# Using the strain along [110] under uniaxial stress to reach a target volume per atom for Si (diamond)

The task: find the strain along [110] under uniaxial stress at which Si (diamond) has a volume per atom of 20.252 Å³, give or take 0.020 Å³. Calculations with PBEsol, run in Quantum ESPRESSO 7.5, will answer it. For this question, the allowed settings are -2, -1, 0, +1 and +2 %. A run at any other setting is not possible.

At 0 %, the first run comes out at 20.037 Å³. So far the value is too low. Since stretching a crystal usually gives it more volume, the next setting should lie on the side this points to, so we try +2 %. It gives 20.256 Å³. Since this lies within the tolerance, no further runs are needed.